Picking a candidate from aluminium vacancies by defect formation energy

The question is which of 10 aluminium vacancies has a defect formation energy of 9.56 eV, within 0.30 eV. We calculate the defect formation energy one candidate at a time with PBEsol in the unnamed plane-wave code.

For each candidate, the outward shift of the neighbours from earlier calculations is listed below.

| candidate | crystal structure | defect | mean outward shift of neighbours (Å) |
|---|---|---|---|
| Ti4Al2WC3 | R3m | Al vacancy (next to 6 Al and 6 Ti), cell of 39 atoms | 0.0 |
| TaNbAl2O8 | Cm | Al vacancy (site 1 of 2), cell of 35 atoms | 0.1 |
| Al2CoCu | P4/mmm | Al vacancy, cell of 31 atoms | 0.0 |
| TiTaAl2 | P4/mmm | Al vacancy, cell of 31 atoms | 0.0 |
| AlN | wurtzite | Al vacancy, cell of 47 atoms | 0.2 |
| AlGa2InSb4 | Pmm2 | Al vacancy, cell of 31 atoms | -0.4 |
| Nb2Al3Ni | P6_3/mmc | Al vacancy, cell of 35 atoms | 0.0 |
| Al4CoCu2Ir | Cmm2 | Al vacancy (site 3 of 3), cell of 31 atoms | 0.0 |
| AlSb | I-4m2 | Al vacancy, +1.6% biaxial strain in the (001) plane, cell of 53 atoms | -0.2 |
| ScAl2 | cubic Laves | Al vacancy, cell of 23 atoms | -0.1 |

Earlier results for aluminium vacancies show that a larger outward shift of the neighbours mostly goes with a higher defect formation energy. We use that to guide the choice. For the first candidate, the Al vacancy in Nb2Al3Ni, the defect formation energy is 3.14 eV. The result is below target, so a larger outward shift of the neighbours is called for. The Al vacancy in AlN has 0.2 Å and comes out at 9.62 eV. That matches the target of 9.56 eV, and the search ends with this crystal.